One at a time, 8 crystals that contain copper are calculated with WC in SIESTA 5.4.2 until one gives an elastic constant C33 of 112.24 GPa within 2.00 GPa.

Previously calculated values of the mean nearest-neighbour distance for all candidates are collected in the table that follows.

| candidate | mean nearest-neighbour distance (Å) |
|---|---|
| CaGaCuP2 (I-4m2) | 2.57 |
| GaCuTe2 (I-42d) | 2.59 |
| MgCu2 (P6/mmm) | 2.53 |
| ScInCu2O4 (P-3m1) | 1.91 |
| GaCuSe2 (I-42d) | 2.42 |
| Cu2HgSiTe4 (I-42m) | 2.60 |
| NaLiCu2Se2 (P4mm) | 2.64 |
| TlCuS2 (P-4m2) | 2.37 |

Earlier results for crystals that contain copper indicate that those with a larger mean nearest-neighbour distance mostly have a lower elastic constant C33, which is used to guide the search. Starting with ScInCu2O4 yields 357.23 GPa. Next is CaGaCuP2, whose mean nearest-neighbour distance of 2.57 Å is larger. Its result is 119.47 GPa. The linear estimate for mean nearest-neighbour distance is about 2.59 Å. Of the remaining candidates, GaCuTe2 (2.59 Å) is nearest and returns 78.70 GPa. Combining the completed calculations with the search criterion places the mean nearest-neighbour distance of the sought crystal between 2.57 Å and 2.59 Å. None of the untested candidates lies within this window. Among the crystals computed so far, CaGaCuP2 came closest, with 119.47 GPa.